# Searching crystals that contain bromine for a chosen band gap

Here the goal is a band gap of 4.51 eV, to within 0.20 eV, and the candidates are 10 crystals that contain bromine. Using RPBE in GPAW, we calculate them one at a time. Before these calculations, the structures had been relaxed with r2SCAN.

What we already know is the mean atomic mass of each crystal:

```
candidate         structure  mean atomic mass (u)
CsPbI2Br             P4/mmm                134.76
CsCdBr3            P6_3/mmc                 97.01
PbBr2                rutile                122.34
CsSnI2Br             P4/mmm                117.06
CsCaBr3    cubic perovskite                 82.54
SnBr2                rutile                 92.84
CaBr2                rutile                 66.63
SrBr2                rutile                 82.48
CsGeI2Br             P4/mmm                107.85
CsCaBr3            P6_3/mmc                 82.54
```

For crystals that contain bromine, earlier results show that mean atomic mass and band gap tend to move in opposite directions: a higher mean atomic mass mostly means a smaller band gap. We use this to pick the next candidate.

The first candidate is CsSnI2Br, with a band gap of 0.36 eV.

The value lies below the target. A crystal with a lower mean atomic mass should help, so CaBr2 (66.63 u) is next, giving 4.59 eV.

So this is the crystal we set out to find, and it took two runs to get there.